We sought the biaxial strain in the (100) plane at which the density of WMo5 (C2/m) reaches 11.291 g/cm³, within 0.020 g/cm³, using EAM calculations in LAMMPS. Runs are available at 0, +1, +2 and +3 % and at no other settings.

The first run, at 0 %, gives 11.691 g/cm³. The value obtained so far is too high. Since stretching a crystal usually lowers its density, the next run was made at +2 %, which gives 11.429 g/cm³.

The last two values, joined by a straight line, point to about +3.1 %. Since +3 % is the closest available setting, it was used next and gives 11.295 g/cm³. This meets the target within the tolerance, and the search is therefore complete.